This search covers 11 crystals that contain tellurium. The target is a bulk modulus of 56.74 GPa, within 2.00 GPa. We run MACE-MPA-0 in MACE for one candidate at a time. Earlier calculations give the mean nearest-neighbour distance of each candidate. The table lists them.

| candidate | structure | mean nearest-neighbour distance (Å) |
|---|---|---|
| Zn3Te2Se | P3m1 | 2.59 |
| Bi4TeSeO4 | Cmmm | 2.55 |
| Sc2TeS2 | Immm | 2.64 |
| Ni2RhTe4 | C2/m | 2.62 |
| MgBe3Te2S2 | R3m | 2.33 |
| Ba3Zn3As2TeO14 | P321 | 1.94 |
| Zn2Be3CdTe3Se3 | P31m | 2.39 |
| LiInTeSe | P3m1 | 2.84 |
| Zn5Te2SeS2 | C222_1 | 2.48 |
| Zn4Hg4Te3SeS4 | P3m1 | 2.48 |
| Ga2FeTe4 | P-42m | 2.64 |

Among crystals that contain tellurium, the bulk modulus is mostly lower where the mean nearest-neighbour distance is larger. This is known from earlier results. We choose candidates with it in mind.

Candidate 1 is Zn5Te2SeS2. We get a bulk modulus of 52.19 GPa.

This falls short. We try Zn2Be3CdTe3Se3, with a smaller mean nearest-neighbour distance of 2.39 Å. It gives 57.84 GPa.

The search ends here, after two runs. This is the crystal we looked for.